Finding the biaxial strain in the (110) plane that gives Ti2Ta2NbCo5 (P4/mmm) a chosen strain normal to the plane

Which biaxial strain in the (110) plane gives Ti2Ta2NbCo5 (P4/mmm) a strain normal to the plane of 4.1 %, within 0.4 %? We answer this with PBEsol calculations in GPAW 26.7.0. The answer has to come from a fixed set of settings, because runs are possible only at -3, -1.5, +1.5 and +3 %.

The first run, at +1.5 %, gives -2.3 %. The last value is too low, and a crystal that is stretched in a plane usually gets thinner across it. So we step to -3 %, where the calculation returns 4.4 %.

With this value inside the tolerance, the search is complete after two runs. Between the runs, an interpolation places exactly 4.1 % at about -2.80 %.